### Finding the pressure at which Fe2GeP (P-6m2) reaches a target lattice parameter a

Using PBE in VASP, we search for the pressure at which the lattice parameter a of Fe2GeP (P-6m2) equals 3.257 Å to within 0.003 Å. The only settings at which we can run the calculation are 0, 2.5, 5, 7.5 and 10 GPa.

Our first run is made at 2.5 GPa and returns 3.288 Å. So far the result is too high. Physics tells us that pressure usually shortens the lattice parameters, and following that hint we move to 5 GPa, where the value comes out at 3.271 Å. A linear estimate from the last two runs places the target near 7.1 GPa. The nearest setting we can use is 7.5 GPa, and there the calculation gives 3.255 Å. This meets the target of 3.257 Å within the tolerance, which brings the search to an end.